## Selecting a crystal by density among crystals that contain nickel

This search looks among 15 crystals that contain nickel for a density of 8.070 g/cm³, within 0.300 g/cm³, calculating one candidate at a time with EAM in LAMMPS 22 Jul 2025.

The mean atomic mass of each candidate is already known and is listed below.

```
candidate            mean atomic mass (u)
Co2NiCu (P-6m2)                      60.0
Fe2CoNi (R-3m)                       57.3
NiCu5 (Cmmm)                         62.7
FeCo2Ni3 (P4mm)                      58.3
Ni3Pd2Pt3 (P4mm)                    121.8
Ta4CoNi (P4/nmm)                    140.2
Fe7NiPt8 (Cmmm)                     125.6
NiCu (CsCl type)                     61.1
Fe3Ni2 (P4/mmm)                      57.0
NiPd (C2/m)                          82.6
Fe4CoNiPd2 (R3m)                     69.2
Fe3Ni (Cmmm)                         56.6
FeCoNi2PdPt3 (Pmm2)                 115.5
Ni5Cu (Cm)                           59.5
FeNi3 (Pmmn)                         58.0
```

Guiding the choice here is a trend from earlier results for crystals that contain nickel, in which a higher mean atomic mass mostly comes with a higher density. The first candidate is Ta4CoNi, with a density of 13.862 g/cm³. Since the result is too high, NiPd is chosen for its lower mean atomic mass (82.6 u). It gives 10.448 g/cm³. Too high. Next comes FeNi3, whose mean atomic mass is lower at 58.0 u, and it gives 9.132 g/cm³. Fe3Ni follows, as its mean atomic mass of 56.6 u is lower and the last result was too high. The result is 8.270 g/cm³. This matches the target of 8.070 g/cm³ within the tolerance, and after four runs the crystal sought has been found.